The task is to find, among 11 films that contain tin, a crystal whose surface energy is 0.88 J/m² to within 0.02 J/m². I run MACE-MPA-0 calculations in MACE for one candidate after another.

Earlier calculations give the mean nearest-neighbour distance of each candidate, listed in the table below.

| candidate | crystal structure | film | mean nearest-neighbour distance (Å) |
|---|---|---|---|
| Sr2HfSnO6(100) | I4/m | 5.7 Å | 2.10 |
| CuAu3Sn4(100) | C2/m | 5.5 Å | 2.72 |
| AlAuSn2(11-20) | P-3m1 | 9.0 Å | 2.77 |
| HfSnS4(010) | Pc | 18.9 Å | 2.52 |
| Ni3CuSn2(001) | Immm | 19.1 Å | 2.55 |
| NiPdSn4(101) | P4/mmm | 14.6 Å | 2.73 |
| Cd2Ni3Sn2(001) | C2/m | 9.8 Å | 2.57 |
| NiIrSn4(101) | P4/mmm | 14.5 Å | 2.71 |
| Ba2Sn3O8(110) | C2/m | 11.4 Å | 2.15 |
| SrSnP(110) | P4/nmm | 9.2 Å | 2.67 |
| CaSnO3(0001) | R-3 | 20.3 Å | 2.13 |

Earlier results for films that contain tin show that those with a larger mean nearest-neighbour distance mostly have a lower surface energy. I use this to guide my choice.

I begin the search with SrSnP(110) and obtain a surface energy of 0.38 J/m². To bring the value up, I go to a crystal with a smaller mean nearest-neighbour distance: Sr2HfSnO6(100) (2.10 Å). It gives 1.03 J/m². Fitting a straight line through the two latest results, I estimate a mean nearest-neighbour distance of about 2.23 Å. No remaining crystal is closer than Ba2Sn3O8(110), with 2.15 Å, which gives 0.77 J/m². If I draw a straight line through the last two results, the target falls at a mean nearest-neighbour distance of about 2.13 Å. The closest remaining candidate is CaSnO3(0001), at 2.13 Å, and it yields 0.88 J/m². This crystal meets the requirement, so no further candidates need to be checked.